The surface energy of ZrMoN2 (P-6m2) as a function of thickness of a film with (11-20) faces

The aim is to find the thickness of a film with (11-20) faces at which the surface energy of ZrMoN2 (P-6m2) reaches 2.29 J/m², within 0.01 J/m². This is determined by a series of PBEsol calculations in Quantum ESPRESSO 7.5. Calculations are available only at the following settings: 4.4, 5.9, 7.4 and 8.8 Å.

The search begins at 5.9 Å, where the result is 2.37 J/m². As the result exceeds the target and its dependence on the setting is not yet known, a second point is taken at 4.4 Å, which gives 2.48 J/m².

The last step moved away from the target. The next run is therefore made on the other side, at 8.8 Å, and gives 2.29 J/m². The run at 8.8 Å gives 2.29 J/m², which lies within the tolerance. The search thus ends after three runs.